The question: at which biaxial strain in the (001) plane does the band gap of Al5As4P (I-4) reach 1.47 eV, within 0.02 eV? Calculations with PBE+D3(BJ) in Quantum ESPRESSO 7.5 answer it. The atomic positions and cells had already been relaxed with PBEsol. Runs are available only at -4.5, -3, -1.5 and 0 %.

The search starts at −1.5 %, which gives 1.33 eV. Too low so far. We cannot yet tell which way to move. The second run, at −3 %, yields 1.20 eV. A straight line through the last two runs reaches the target at about +0.1 %. The nearest available setting is 0 %. It gives 1.46 eV. This falls within the tolerance. No further runs are needed.